The aim is to find the strain along [100] under uniaxial stress at which the density of Ni3Pd3Si2Ge (Pm) reaches 9.093 g/cm³, within 0.005 g/cm³. This is determined by calculations with PBEsol in VASP 6.6.1. Results may be obtained at -3, -1.5, 0, +1.5 and +3 %, but not at intermediate or other settings.

The initial run is made at -1.5 % and gives 9.068 g/cm³.
At this stage the result was too low. It is known that stretching a crystal usually lowers its density. Accordingly, the search moved to -3 %, where the calculated value was 9.094 g/cm³.
As this is within the tolerance of the target value, no further runs were made. The search required two runs.